The aim here is to identify, among 12 crystals of the CsCl type, a crystal whose bulk modulus equals 82.96 GPa within 6.00 GPa. Candidates are calculated one after another with r2SCAN in VASP.

Earlier calculations provide the volume per atom for every candidate, as given in the following table.

| candidate | volume per atom (Å³) |
|---|---|
| AlRh | 13.23 |
| MgTi | 18.72 |
| ScAg | 20.00 |
| HfCu | 16.58 |
| VMo | 14.33 |
| ScCu | 17.05 |
| LaTe | 30.68 |
| ScGa | 18.67 |
| NbV | 15.86 |
| ScAu | 19.42 |
| CsBr | 40.46 |
| TiAu | 17.30 |

Earlier results for crystals of the CsCl type show that those with a larger volume per atom mostly have a lower bulk modulus, and this guides the choice of candidates. For TiAu, the first candidate, the calculation yields 147.12 GPa. The result lies above the target. A candidate with a larger volume per atom is therefore selected, namely ScAg, at 20.00 Å³, and its calculation yields 88.80 GPa. This crystal is therefore the one sought, and the search ends.